For GaIn4Sb5 (Imm2), the share of Sb replaced by As giving a lattice parameter a of 4.394 Å within 0.020 Å is searched for, using PET-OMat-S as implemented in UPET. The settings considered here are restricted to 0, 40, 60, 80 and 100 %.

An initial run is made at 40 % and results in 4.509 Å.

As the value lies above the target and one run alone does not indicate the trend, 60 % is tried next, giving 4.447 Å.

A straight line through the last two runs reaches the target at about 77 %. The nearest available setting, 80 %, gives 4.386 Å.

The result is therefore sufficiently close to the target of 4.394 Å, and no further runs were needed.